**Finding the pressure that gives Ge4TeSe3 (R3m) a chosen volume per atom**

I tried to determine the pressure at which Ge4TeSe3 (R3m) reaches a volume per atom of 20.49 Å³, allowing a deviation of 0.20 Å³. All runs were done with PET-OMAD-S in UPET. Runs were possible only at 0, 2, 4 and 8 GPa, so I had to choose from these values.

For a starting point I chose 0 GPa. This gave 23.51 Å³.

The value so far was too high. Since pressure lowers the volume per atom, I moved to 4 GPa, which gave 21.66 Å³.

From a linear estimate based on the last two runs, the target should be at about 6.5 GPa. I ran the closest available setting, 8 GPa, and got 20.49 Å³.

Because this result is within the tolerance of the target, I did not need any further runs.